The task is to find which of 9 films that contain oxygen reaches an ionisation energy of 3.1 eV ±0.1 eV. Candidates are run one by one with r2SCAN in the unnamed code.

Previous calculations provide the band gap for each candidate, listed below.

| candidate | crystal structure | film | band gap (eV) |
|---|---|---|---|
| InGaZnO4(11-20) | R3m | 6.7 Å | 2.11 |
| Ba2CuP2O8(001) | C2/m | 13.2 Å | 1.40 |
| MgZn4O5(110) | I4/mmm | 6.4 Å | 1.66 |
| Sr2SnO4(110) | Cmce | 7.8 Å | 2.95 |
| AlInO3(11-20) | R3c | 5.2 Å | 2.18 |
| Sr2ScBiO6(11-20) | R-3 | 5.8 Å | 1.83 |
| SrSO3(010) | P2_1/m | 7.9 Å | 4.51 |
| Sr2Ca2BiSbO(100) | I4mm | 4.8 Å | 0.76 |
| HfTiO4(001) | P2/c | 10.2 Å | 3.22 |

Among films that contain oxygen, those with a larger band gap have mostly had a higher ionisation energy in earlier results. That guides which candidate to try.

Starting with InGaZnO4(11-20): 6.5 eV. Too high. A smaller band gap should help, so Sr2Ca2BiSbO(100) (0.76 eV) comes next and yields 3.1 eV. This crystal fits, so the search stops.